Take CaS (rock salt). We change its pressure until the bulk modulus is 66.6 GPa, within 1.0 GPa. The calculations are PET-OMAD-S, done in UPET 0.3.1. There are runs at 0, 1, 2, 3 and 4 GPa. Those are the only settings we can use.

First try: 2 GPa. That gives 64.1 GPa. The result is too low. We need a second point to see the trend. At 0 GPa we get 61.6 GPa. Use the last two points for a linear estimate. That gives about 4.0 GPa. The available setting nearest to it is 4 GPa, with 77.0 GPa. Now the target is caught between 2 GPa and 4 GPa. We run at 3 GPa. The result is 70.0 GPa. The target 66.6 GPa is between two neighbouring settings, 2 GPa and 3 GPa. Each result is outside the tolerance. The closer of the two is 2 GPa, which gives 64.1 GPa. If we connect the two results with a straight line, it reaches the target at about 2.4 GPa.